Task: find which of 14 crystals that contain zinc has a minimum optical phonon frequency of 121.7 cm⁻¹, within 4.0 cm⁻¹. The minimum optical phonon frequency is calculated for one candidate at a time, with PBEsol in VASP. For every candidate, the mean atomic mass is known in advance. It is given below.

| candidate | structure | mean atomic mass (u) |
|---|---|---|
| Zn2BeS3 | R3m | 39.3 |
| Mg3Zn | Cu3Au type | 34.6 |
| Li2ZnSnS4 | I-42m | 40.8 |
| Mg7ZnS8 | Cmmm | 30.7 |
| K2ZnC2O6 | R-3m | 24.0 |
| YZnAgP2 | P3m1 | 64.8 |
| ZnNiGe2 | P-3m1 | 67.3 |
| Zn2InCuS4 | I-42m | 54.7 |
| Mg5ZnO6 | P4/mmm | 23.6 |
| MgZnNF | P-6m2 | 30.7 |
| Zn2CdSe3 | P3m1 | 80.0 |
| Zn4Te3Se | Pm | 90.4 |
| MgZnAl4O8 | F-43m | 23.3 |
| ZnAlSbSe | R3m | 73.3 |

The choice follows a trend seen in earlier results. For crystals that contain zinc, those with a higher mean atomic mass mostly have a lower minimum optical phonon frequency.

The first run is on Zn2CdSe3. It gives 35.4 cm⁻¹.

Below target. Next candidate: Zn2BeS3, whose mean atomic mass is lower at 39.3 u. Result: 69.2 cm⁻¹.

The value falls short. A crystal with a lower mean atomic mass should help. MgZnAl4O8, at 23.3 u, gives 202.5 cm⁻¹.

The last two results, on a straight line, point to a mean atomic mass of about 33.0 u. Mg3Zn (34.6 u) is nearest and gives 120.5 cm⁻¹.

This crystal fits the target 121.7 cm⁻¹. The search ends here, after four runs.